We want to know the strain along [100] under uniaxial stress for which the mean nearest-neighbour distance of Si2GeN4 (Imma) comes to 1.827 Å within 0.001 Å. Calculations with PBEsol, carried out in VASP 6.6.1, will tell us. You are limited to the settings -1.2, 0, +1.2 and +2.4 %, and no runs can be made at values in between.

Our first run is at -1.2 %, and it comes out at 1.822 Å. Since the value is too low and stretching a crystal usually moves its atoms apart, there is no need to test settings on the other side. The next run, at +1.2 %, produces 1.831 Å. If we draw a straight line through the two most recent results, it meets the target near +0.1 %. We therefore run at 0 %, the closest setting we can use, and get 1.827 Å. That is close enough to the target of 1.827 Å, and the search stops after three runs.

The table below lists every run described above, in the order in which it was carried out.

```
strain (%)  mean nearest-neighbour distance (Å)
-1.2                                      1.822
1.2                                       1.831
0                                         1.827
```